Finding the biaxial strain in the (001) plane that gives Ba3Ti2SnO9 (Cmmm) a chosen band gap

This section searches for the biaxial strain in the (001) plane that gives Ba3Ti2SnO9 (Cmmm) a band gap of 2.683 eV, within 0.005 eV, using r2SCAN in VASP. The relaxation of the structures was carried out with PBE, before the calculations reported here. In this workflow the setting can take the values -3, -2, -1 and 0 % and nothing in between.

The search begins with a run at 0 %, which gives 2.574 eV.

Since the first run already sat at one end of the range and fell short, the search can only continue in one direction. The next run uses -2 % and returns 2.661 eV.

Still short of the target after a step in the right direction, we go on to -3 %. The result is 2.681 eV.

This meets the target within the tolerance, and the search is complete after three runs.

The table below lists every run described above, in the order in which it was made.

| strain (%) | band gap (eV) |
|---|---|
| 0 | 2.574 |
| -2 | 2.661 |
| -3 | 2.681 |